Let's find a crystal among 11 crystals of space group Cm that contain nitrogen whose band gap is 0.988 eV, within 0.070 eV. We run GPAW 26.7.0 with LDA on one candidate at a time. One thing to keep in mind is that the structures were relaxed with r2SCAN before these calculations were done.

We don't have to calculate the mean atomic mass. It is already known for all candidates:

| candidate | mean atomic mass (u) |
|---|---|
| VW3MoC4N | 76.05 |
| Ga3InN4 | 47.50 |
| MgSiGeSnN4 | 37.47 |
| ZnGe2SnN4 | 48.17 |
| AlB3P2N2 | 18.67 |
| Ga4N3F3 | 37.79 |
| AlGa6InN8 | 42.01 |
| AlIn3N4 | 53.43 |
| TaMo3CN | 82.47 |
| YScB4N6 | 21.76 |
| Al2Ga2PN3 | 33.30 |

Among crystals of space group Cm that contain nitrogen, earlier results show that a higher mean atomic mass mostly comes with a smaller band gap. This guides which candidate we try next.

Our first choice is VW3MoC4N, and we get 0.000 eV.

As the result falls short of the target, ZnGe2SnN4, with a lower mean atomic mass of 48.17 u, is calculated next and gives 0.161 eV.

This is below the target. The next crystal is YScB4N6, whose mean atomic mass of 21.76 u is lower. It gives 2.052 eV.

A straight line through the last two results puts the target at a mean atomic mass of about 36.62 u. Of the crystals left, MgSiGeSnN4 comes closest with 37.47 u, and it gives 0.933 eV.

That settles it: this is the crystal we were looking for, found after four runs.